We seek, among 12 crystals that contain platinum, one with a minimum direct gap of 2.7 eV (tolerance 0.1 eV). Candidates are calculated one by one with r2SCAN in GPAW. The geometries used here come from relaxations with PBEsol.

Known values of mean atomic mass for the candidates:

```
candidate,structure,mean atomic mass (u)
RbTlPtI6,F-43m,138.48
PtSn3S8,R-3m,67.31
RbKPtI6,F-43m,120.12
Rb2Pt3S4,Fmmm,98.27
ZnPtF6,R-3,46.81
PdPtSe2S2,P2_1/c,87.26
Cs2PtCl6,Fm-3m,74.84
Ba2NiPtO6,P3m1,62.44
ScPtSb,half-Heusler,120.60
K2PtF6,P-3m1,43.03
Sr2PtTeO6,C2/m,59.39
NaPt2S3,R-3m,84.89
```

Earlier results suggest that, for crystals that contain platinum, a higher mean atomic mass usually comes with a smaller minimum direct gap, so we choose accordingly.

The first candidate is RbKPtI6. Its minimum direct gap comes out at 0.5 eV. Since the value falls short of the target, we choose a lower mean atomic mass: K2PtF6 (43.03 u), which gives 3.1 eV. A straight line through the last two results puts the target at a mean atomic mass of about 54.89 u. Of those left, Sr2PtTeO6 is nearest (59.39 u) and gives 2.7 eV. This crystal therefore meets the requirement, which ends the search.